Finding a target basal-plane Drude plasma energy among crystals that contain niobium

Which of these 12 crystals that contain niobium has a basal-plane Drude plasma energy of 7.5 eV, within 0.2 eV? Each candidate is calculated in turn, with r2SCAN in VASP. Below is the volume per atom for each candidate, taken from earlier calculations.

```
candidate  structure  volume per atom (Å³)
Zr2NbN3        P-3m1                  11.6
NbWC          P4/nmm                  13.1
TiNb2Ru3      P4/mmm                  15.3
Zr2NbCN2        I4mm                  11.9
NbSiC2           R3m                  12.3
NbAlN2          P3m1                  12.0
TaNbC2        P4/mmm                  11.2
TaNbC           P3m1                  14.1
ZrNb2CN2      I4/mmm                  11.4
NbAl2Ru        I-4m2                  15.2
HfTiNbN3        I4mm                  10.7
TiNbRu2       P4/mmm                  15.1
```

For crystals that contain niobium, a larger volume per atom mostly goes with a lower basal-plane Drude plasma energy. We use this to pick the next candidate.

NbAl2Ru is calculated first. It gives 2.9 eV.

Too low. Next comes a crystal with a smaller volume per atom, Zr2NbN3 (11.6 Å³). Result: 8.2 eV.

Draw a straight line through the last two results. The target falls at a volume per atom of roughly 12.1 Å³. Next: NbAlN2, with 12.0 Å³. It gives 3.2 eV.

Linear estimate from the last two results: a volume per atom of about 11.7 Å³. The nearest remaining candidate is Zr2NbCN2 (11.9 Å³). Result: 7.5 eV.

The result is within the tolerance. The search ends with this crystal.